# Locating the biaxial strain in the (0001) plane at which Si4PbC5 (R3m) reaches the wanted band gap

Goal: find the biaxial strain in the (0001) plane at which the band gap of Si4PbC5 (R3m) reaches 0.759 eV, within 0.020 eV. We run mBJ calculations in VASP 6.6.1. The structures come from an earlier relaxation with PBE, a different method from the one used here. The only settings we can calculate are -1.2, 0, +1.2 and +2.4 %.

First run at 0 %: 0.610 eV. Too low so far, and the direction is unclear from a single run. We add a run at +2.4 %: 0.905 eV. Drawing a straight line through the last two points puts the target near +1.2 %. At +1.2 %, the nearest option, we obtain 0.765 eV. The result falls within the tolerance, and the search ends.

Here are the runs from this entry, in the order they ran.

```
strain (%)  band gap (eV)
0                   0.610
2.4                 0.905
1.2                 0.765
```